### Identifying a crystal with the required minimum optical phonon frequency from among crystals with the half-Heusler structure

The task is to find which of 15 crystals with the half-Heusler structure has a minimum optical phonon frequency of 111.40 cm⁻¹, to within 6.00 cm⁻¹. The minimum optical phonon frequency is calculated for one candidate at a time with SevenNet-l3i5 in SevenNet 0.13.0.

The table below lists the mean nearest-neighbour distance of every candidate, as obtained in earlier calculations.

| candidate | mean nearest-neighbour distance (Å) |
|---|---|
| HfPtSi | 2.6409 |
| VFeSb | 2.5060 |
| CoMoSi | 2.4141 |
| NaLiSe | 2.8100 |
| MnPtSb | 2.6989 |
| ZnCuAs | 2.5580 |
| HfCoAs | 2.5827 |
| TiAlCo | 2.5412 |
| AlCoCu | 2.4000 |
| MnPtSi | 2.5480 |
| CoPtSi | 2.3920 |
| ScNiBi | 2.7078 |
| ThPtSn | 2.9542 |
| VNiP | 2.3342 |
| AlGaCu | 2.5112 |

The selection draws on earlier results for crystals with the half-Heusler structure, in which a larger mean nearest-neighbour distance has mostly been accompanied by a lower minimum optical phonon frequency.

First candidate: ZnCuAs, giving a minimum optical phonon frequency of 76.30 cm⁻¹. This is below the target, so a crystal with a smaller mean nearest-neighbour distance was chosen next: CoMoSi, whose mean nearest-neighbour distance is 2.4141 Å. It gives 238.77 cm⁻¹. The last two results, joined by a straight line, point to a mean nearest-neighbour distance of about 2.5269 Å. TiAlCo, with 2.5412 Å, is the closest remaining candidate and gives 114.38 cm⁻¹. The result lies within tolerance of the target of 111.40 cm⁻¹, so the search closes with this crystal.